Here, PET-OMat-S calculations in UPET locate the biaxial strain in the (0001) plane that gives Zr3TiN4 (R-3m) a density of 7.05 g/cm³ to within 0.01 g/cm³. Runs are possible at -3, -2, -1 and 0 % only.

Starting at 0 %, the calculation gives 6.80 g/cm³. The value so far is too low. Since stretching a crystal usually lowers its density, the search moves to -2 %, which gives 6.97 g/cm³. A linear estimate from the last two runs puts the target near -2.9 %. The run at -3 %, the closest setting available, gives 7.05 g/cm³. This meets the target of 7.05 g/cm³ within the tolerance, so no further run follows.